We sought the share of Te replaced by S at which the mean nearest-neighbour distance of Sc2GeTe3Se (Imm2) reaches 2.786 Å, within 0.010 Å, using PBEsol calculations in GPAW. Runs are available at 0, 33.3, 66.7 and 100 % and at no other settings.

The first run, at 33.3 %, gives 2.712 Å. This is too low, and since a single run does not indicate which direction to take, a second run was performed at 0 %. It gives 2.792 Å. This meets the target within the tolerance, and the search is therefore complete. Interpolated between the calculated settings, the exact value 2.786 Å lies at approximately 2.5 %.